Searching among crystals of 5 elements for a prescribed bulk modulus

To identify which of 12 crystals of 5 elements reaches a bulk modulus of 74.33 GPa within 3.00 GPa, the bulk modulus is calculated candidate by candidate with PET-OMat-S as implemented in UPET. Earlier calculations provide the volume per atom for each candidate, as summarized below.

```
candidate	volume per atom (Å³)
Zr4In2FeCo2Ni (Amm2)	17.20
MgZn2CdSe2S2 (P2)	24.07
GaAgHg2SeS3 (Cm)	25.37
Zn3SiGe2C3S3 (P31c)	15.13
Si4Ge4SnPbC2 (Cm)	20.03
AlGa3InSb4As (Cm)	29.79
FeCoSb2PS (Pm)	16.98
Al5In3Bi2Sb4P2 (Cm)	30.51
Zn4Be2TeSe3S2 (Cm)	21.20
Sc2Al2GaInN6 (C2)	10.53
ZnBe2CdTe2Se2 (Cm)	24.44
Mg2Hg2TeSe2S (Pm)	29.34
```

The choice of candidates was guided by earlier results for crystals of 5 elements, according to which those with a larger volume per atom mostly show a lower bulk modulus. For ZnBe2CdTe2Se2, the first crystal calculated, the bulk modulus comes out as 51.70 GPa. The value is too low, and Zn4Be2TeSe3S2, having a smaller volume per atom of 21.20 Å³, is therefore examined. It gives 59.89 GPa. From a straight line through the last two points, the target is expected near a volume per atom of 15.49 Å³. Among those remaining, Zn3SiGe2C3S3 (15.13 Å³) is nearest, and its calculation gives 109.97 GPa. A linear estimate from the two most recent results suggests a volume per atom of roughly 19.45 Å³. The closest candidate left is Si4Ge4SnPbC2, at 20.03 Å³, which yields 75.91 GPa. This crystal is therefore the one that was sought, and the search was concluded after four runs.